The lattice parameter a of AlBSbN (Pmm2) as a function of pressure

For AlBSbN (Pmm2) I wanted the pressure at which the lattice parameter a reaches 2.830 Å, within 0.001 Å. I searched for it with PBE+D3(BJ) calculations in VASP. Runs can be done at 0, 1.5, 3 and 4.5 GPa and at no other setting.

I began with a run at 0 GPa and got 2.839 Å. The value so far is too high. Since pressure usually shortens the lattice parameters, I moved to 3 GPa, which gave 2.823 Å. A linear estimate from the last two runs points to about 1.7 GPa. I used 1.5 GPa, the closest available setting, and it gave 2.830 Å. Since this lies within the tolerance, no further runs were needed. The search took three runs in total.